Calculations with PBEsol in VASP are used to find, among 9 crystals of space group Cm that contain selenium, one with a maximum zone-centre phonon frequency without LO shift of 162.5 cm⁻¹ within 6.0 cm⁻¹. Each calculation treats a single candidate.

Earlier calculations provide the volume per atom for all candidates. These values are collected below.

| candidate | volume per atom (Å³) |
|---|---|
| Zn2Cd3Se2S3 | 23.639 |
| Bi3SbTe4Se2 | 31.412 |
| In2Se2S | 27.596 |
| MgCd2Te2Se | 31.692 |
| Ga2Se2S | 23.270 |
| MgZn2CdSe4 | 24.768 |
| Al2Se2S | 23.400 |
| CaMg2ZnCd2Se6 | 27.481 |
| Bi2Sb2Te5Se | 31.863 |

For crystals of space group Cm that contain selenium, previous calculations indicate that the maximum zone-centre phonon frequency without LO shift is mostly lower where the volume per atom is larger. The candidates are selected on this basis. The first calculation, for In2Se2S, yields a maximum zone-centre phonon frequency without LO shift of 287.0 cm⁻¹. Since the value is too high, the search moves to a larger volume per atom and takes Bi2Sb2Te5Se (31.863 Å³), which yields 160.6 cm⁻¹. The crystal thus meets the target of 162.5 cm⁻¹, and no further candidate is examined.